**Finding the share of As replaced by P at which Ga7Sb3As4 (R3) reaches a target Poisson's ratio**

We want the share of As replaced by P at which Ga7Sb3As4 (R3) has a Poisson's ratio of 0.2447. A tolerance of 0.0006 is allowed. The runs use PET-OMAD-S in UPET. The setting is limited to a fixed set. It can take 0, 25, 50, 75 and 100 %, and nothing in between.

The first run is at 25 %. It gives 0.2524. That is above the target. A single run cannot tell the direction, so we also try 75 %. It gives 0.2562. Wrong direction. Next run: 0 %, on the other side. Result: 0.2450. The tolerance is met, and no further run is needed.